I used PBEsol in the unnamed code to find which of 11 crystals of space group R3m that contain arsenic reaches a maximum zone-centre phonon frequency without LO shift of 617.56 cm⁻¹. The tolerance was 10.00 cm⁻¹, and each run covered one candidate.

Here is the mean nearest-neighbour distance of each candidate, taken from earlier calculations.

```
candidate    mean nearest-neighbour distance (Å)
CuGeAsTe                                  2.4246
GaBAs2                                    2.1704
Ga3InBAs5                                 2.3577
MgInAsSe                                  2.6018
Ga4InAs5                                  2.4636
AlGa4As2P3                                2.3770
Al7Sb2As2P3                               2.4419
Ga7Sb3As4                                 2.4985
Ga3In4As7                                 2.5237
Al4Sb3As                                  2.5850
Al4CdAs4Se                                2.4628
```

Earlier results for crystals of space group R3m that contain arsenic show that those with a larger mean nearest-neighbour distance mostly have a lower maximum zone-centre phonon frequency without LO shift. I used that to choose among the candidates.

1. The first candidate is Ga4InAs5. Its maximum zone-centre phonon frequency without LO shift comes out as 268.69 cm⁻¹.
2. Too low, so I picked GaBAs2, whose mean nearest-neighbour distance is smaller at 2.1704 Å. Its result is 638.20 cm⁻¹.
3. That is too high. So the next candidate has a larger mean nearest-neighbour distance: AlGa4As2P3, at 2.3770 Å. It gives 439.29 cm⁻¹.
4. The result is below the target. I moved to a crystal with a smaller mean nearest-neighbour distance, Ga3InBAs5 with 2.3577 Å. It comes out at 611.30 cm⁻¹.

This is the one. The search among the crystals stops here.